Worked exercise: using HSE06@PBE in GPAW 26.7.0, determine the share of Al replaced by Ga for which the band gap of AlBN2 (P3m1) equals 5.132 eV to within 0.040 eV. Before these calculations were made, each structure was relaxed using PBEsol. The settings at which a run can be made are 0, 33.3, 66.7 and 100 %, and none besides.

We begin at 0 % and obtain 5.544 eV. The opening run, at an extreme setting, gave too high a value. That leaves settings on a single side. Next is 66.7 %, with a result of 5.142 eV. That result is close enough to the target of 5.132 eV, and the search ends after two runs.